# On the strain along [100] under uniaxial stress needed for a given mean nearest-neighbour distance in AlBP2 (P-4m2)

At which strain along [100] under uniaxial stress does the mean nearest-neighbour distance of AlBP2 (P-4m2) reach 2.1036 Å, within 0.0010 Å? Calculations with PBE+D3 in VASP answer this. Runs could be performed at -2, -1, 0, +1 and +2 % and at no other settings.

A first calculation at 0 % gives 2.1146 Å.

Here the value was too high, and stretching a crystal usually moves its atoms apart. The next setting chosen on that basis was -2 %, giving 2.0999 Å.

The target lies between the results at -2 % and 0 %, so the next run is at -1 %, between the two. It gives 2.1072 Å.

In the end, none of the available settings is suitable. The target of 2.1036 Å sits between the results of -2 % and -1 %, neither of which is close enough. The best available is -1 %, at 2.1072 Å, while linear interpolation points to about -1.5 %.